Among 13 films that contain chlorine, the one sought has a band gap of 5.724 eV, allowing 0.200 eV. Its band gap is obtained candidate by candidate with PBEsol in GPAW. From earlier calculations, the mean nearest-neighbour distance of every candidate is already known:

```
candidate          crystal structure                     film  mean nearest-neighbour distance (Å)
K2Na3Cl5(001)                      –   14 Å, K at the surface                                 2.80
Cs2NaInCl6(110)                Fm-3m                    7.4 Å                                 2.72
BaCSNCl(010)                  P2_1/m                    6.9 Å                                 1.96
BaCl2(010)                      Pnma                    4.7 Å                                 3.02
CaCl2(010)                      Pnnm                   19.2 Å                                 2.69
Li3ICl2(100)                  I4/mmm                    3.9 Å                                 2.45
Rb2LiRhCl6(10-10)              P-3m1                    6.0 Å                                 2.54
Rb2WCl6(111)                   Fm-3m                    5.7 Å                                 2.58
CsCl(001)                          –  14 Å, Cs at the surface                                 3.41
Na2BrCl(110)                  P4/mmm                    5.8 Å                                 2.81
Li4BrCl3(010)                   C2/m                    5.5 Å                                 2.48
YClO(100)                     P4/nmm                    9.7 Å                                 2.41
Cs2Ga2Br3Cl3(110)               Fmm2                   11.3 Å                                 2.64
```

Among films that contain chlorine, a larger mean nearest-neighbour distance has mostly gone with a larger band gap in earlier results, and the search uses this to choose.

The search opens with YClO(100), whose band gap comes out as 4.328 eV.

The value is below the target. A candidate with a larger mean nearest-neighbour distance, CaCl2(010) at 2.69 Å, gives 5.201 eV.

From a linear estimate the target lies near a mean nearest-neighbour distance of 2.86 Å. Among the candidates left, Na2BrCl(110) at 2.81 Å is closest. It returns 4.719 eV.

The rule of thumb fails for Na2BrCl(110), whose result moved away from the target. The search continues with this in mind, as mean nearest-neighbour distance is not all that matters. With the result too low, BaCl2(010) is chosen for its larger mean nearest-neighbour distance of 3.02 Å. It returns 5.667 eV.

That value meets the target of 5.724 eV, so this crystal is the one looked for.